Suppose we need GaBP2 (P-4m2) with a mean nearest-neighbour distance of 2.125 Å, within 0.002 Å. Which biaxial strain in the (001) plane achieves this? Calculations with PBEsol in VASP 6.6.1 will tell. Calculations are available only at the following settings: 0, +1, +2 and +3 %.

A first calculation at 0 % returns 2.103 Å.

The value so far is too low. Because stretching a crystal usually moves its atoms apart, the next setting should lie on the side this indicates, so we try +2 %. It gives 2.124 Å. That value lies close enough to the target of 2.125 Å, and the search stops after two runs.